**Choosing the biaxial strain in the (0001) plane that gives TiSiC2 (P3m1) a target in-plane stress**

We want the biaxial strain in the (0001) plane that brings the in-plane stress of TiSiC2 (P3m1) to 3.8 GPa, with a tolerance of 0.5 GPa. To find it, we run calculations with LDA in GPAW 26.7.0 at several settings. Keep in mind that results can be obtained for -2, -1, +1 and +2 % only, so those are the settings we can check.

We start at -1 %. The result is -3.0 GPa. The current value is too low, and more stretching needs more tensile stress. Both together point to +2 % as the next setting. Running it gives 5.5 GPa.

A straight line through the last two runs reaches the target at about +1.4 %. The nearest available setting is +1 %, and it gives 2.8 GPa. No setting meets the target. The neighbouring settings +1 % and +2 % give results on either side of 3.8 GPa, yet both miss the tolerance. Of the two, +1 % comes closest with 2.8 GPa. Drawing a straight line between them, we would expect the target at about +1.4 %.